Density of CdSnO3 (R-3) as a function of biaxial strain in the (0001) plane

Problem: at which biaxial strain in the (0001) plane does the density of CdSnO3 (R-3) reach 6.963 g/cm³, within 0.005 g/cm³? Calculations with MACE-MPA-0 in MACE 0.3.16 answer this. Admissible settings: -1.5, -1, -0.5 and 0 %. No intermediate values can be computed.

First run: 0 %, result 6.854 g/cm³. With the value too low, the next setting is chosen on the side indicated by physics: stretching a crystal usually lowers its density. This gives -1 %, with the result 6.924 g/cm³. The linear estimate from the last two runs is about -1.56 %. The next run is at the nearest setting, -1.5 %, and gives 6.960 g/cm³. This meets the target 6.963 g/cm³ within the tolerance. The search ends, having taken three runs.

All runs are summarised below, in the order of execution.

```
strain (%)  density (g/cm³)
0                     6.854
-1                    6.924
-1.5                  6.960
```